Using PET-OMat-S in UPET, we search for the shear strain between [110] and [001] at which the mean nearest-neighbour distance of GaAs (zinc blende) lies within 0.0007 Å of 2.4792 Å. We are restricted to the settings 0, +0.75, +1.5 and +2.25 %, and no other runs can be performed.

The first run, at 0 %, gives 2.4921 Å.

With the first setting taken from one end of the range, the value it gives is too high, and so the search can only continue in one direction. Moving on to +1.5 %, we obtain 2.4831 Å.

A straight line through the last two runs reaches the target at about +2.15 %. The nearest available setting is +2.25 %, and it gives 2.4789 Å.

This falls within the tolerance, and with it the search ends after three runs in all.

All of the runs described above appear in the following table, kept in their original order.

| strain (%) | mean nearest-neighbour distance (Å) |
|---|---|
| 0 | 2.4921 |
| 1.5 | 2.4831 |
| 2.25 | 2.4789 |